Which of 11 films that contain arsenic has an electron affinity of 4.00 eV, within 0.05 eV? We calculate the electron affinity for one candidate at a time, with PBEsol in GPAW. The structures used here had been relaxed with PBE.

The table lists the band gap of each candidate as obtained in earlier calculations.

| candidate | crystal structure | film | band gap (eV) |
|---|---|---|---|
| In2SbAs(110) | – | 9 Å, As at the surface | 0.560 |
| In3SbAsP(100) | Imm2 | 8.9 Å | 0.604 |
| Al2GaAsP2(010) | Imm2 | 5.9 Å | 0.290 |
| Al5Sb2As3(110) | – | 10 Å, Sb at the surface | 0.225 |
| GaAuAsP(11-20) | R3m | 5.8 Å | 0.269 |
| Al5GaAs6(10-10) | P31m | 18.2 Å | 1.244 |
| Al2SbAs(11-20) | P3m1 | 8.4 Å | 1.322 |
| Ga2InAs3(010) | Imm2 | 6.2 Å | 0.201 |
| GaIn2Sb2As(010) | Cm | 4.5 Å | 1.213 |
| Ga6AsP5(100) | C2 | 17.6 Å | 0.981 |
| YZnAsO(100) | P4/nmm | 7.9 Å | 0.951 |

Earlier results for films that contain arsenic show that those with a larger band gap mostly have a smaller electron affinity. This guides the choice. We start with GaIn2Sb2As(010). Its electron affinity comes out as 3.64 eV. This is too low, so next is a crystal with a smaller band gap: YZnAsO(100), with 0.951 eV. It gives 2.75 eV. YZnAsO(100) goes against the expected trend and lands further from the target, so more than band gap matters here. The search continues. Since the value is too low, we pick Ga2InAs3(010), whose band gap is smaller at 0.201 eV. The result is 4.75 eV. A linear estimate from the last two results places the target near a band gap of 0.482 eV. The closest remaining candidate is In2SbAs(110), at 0.560 eV, which gives 4.22 eV. A straight line through the last two results meets the target at a band gap of about 0.709 eV, so we calculate In3SbAsP(100), the nearest remaining at 0.604 eV, and get 4.04 eV. The calculation for In3SbAsP(100) gives 4.04 eV, meeting the target. The search ends after five runs.